Selecting from crystals of three elements by band gap

Among 14 crystals of three elements, one with a band gap of 5.14 eV, within 0.20 eV, is sought. The band gap is obtained with PBE0+D3(BJ) in the unnamed plane-wave code, one candidate per run. Before the present calculations, each structure was relaxed with PBE.

The candidates and their known mean atomic mass are as follows.

```
candidate         structure  mean atomic mass (u)
LiInSe2               I-42d                 69.93
KInSe2                I-42d                 77.97
ZnSnO3                 C2/m                 46.42
ZnHgO2                 P3m1                 74.49
InCuSe2               I-42d                 84.08
Ga3InAs4                R3m                 77.96
BaSnO3     cubic perovskite                 60.81
YAlO3      cubic perovskite                 32.78
GaCuSe2               I-42d                 72.80
TaNb2N3                  Cm                 68.13
SrZrO3     cubic perovskite                 45.37
Mg5SeS4                 R3m                 32.87
SiGeO4               P2_1/c                 27.45
MgZn3O4                P3m1                 35.56
```

The candidates are crystals of three elements. For such crystals of three elements, earlier results link a higher mean atomic mass with a smaller band gap in most cases. The choice relies on this link.

For the first candidate, SiGeO4, the band gap comes out as 5.37 eV.

The result is too high, so the next candidate has a higher mean atomic mass: YAlO3, at 32.78 u. It gives 5.10 eV.

This is within the tolerance. The search ends after two runs with this crystal.